## Finding a chosen shear modulus among crystals that contain lead

Target: a shear modulus of 41 GPa, within 3 GPa, for one of 10 crystals that contain lead. Calculations are done one at a time with MACE-MPA-0 in MACE. Listed here: volume per atom for every candidate, taken from earlier calculations.

\begin{tabular}{lrr}
\hline
candidate & structure & volume per atom (Å³) \\
\hline
ZrHfPb2O6 & P4/mmm & 14.6 \\
Si2PbN4 & I-42d & 12.2 \\
RhPb & P6/mmm & 21.5 \\
Si2Ge3Pb & I-4m2 & 24.6 \\
MnPb2S3 & C2/m & 23.6 \\
Ba4Zr5PbO15 & P4/mmm & 15.3 \\
ZrSiGePbO8 & P2 & 11.1 \\
Si2GeSnPbC3 & Pm & 16.2 \\
Ge3PbO8 & Cmmm & 10.9 \\
SrHf2PbO6 & Fm-3m & 14.3 \\
\hline
\end{tabular}

Guide for the choice: in earlier results for crystals that contain lead, a larger volume per atom mostly comes with a lower shear modulus.

First candidate: ZrHfPb2O6, with a shear modulus of 80 GPa. Since the value is too high, a crystal with a larger volume per atom is chosen next. This is RhPb, with 21.5 Å³, and it gives 40 GPa. Match found. The search ends with this crystal.